Finding the strain along [001] under uniaxial stress that gives SiO2 (P4_2/mnm) a chosen band gap

Here the strain along [001] under uniaxial stress serves as the setting to be tuned. The goal is a band gap of 5.16 eV for SiO2 (P4_2/mnm), within 0.02 eV, as calculated with PBE in Elk 10.4.9. Runs could be carried out at -1, 0, +1 and +2 % and at no other setting.

The search begins at 0 %, which gives 5.02 eV. The value falls short of the target. A second setting, -1 %, is tried to see how the result responds. It gives 5.15 eV. The result meets the target of 5.16 eV within the tolerance. No further run is needed, and the search ends after two runs.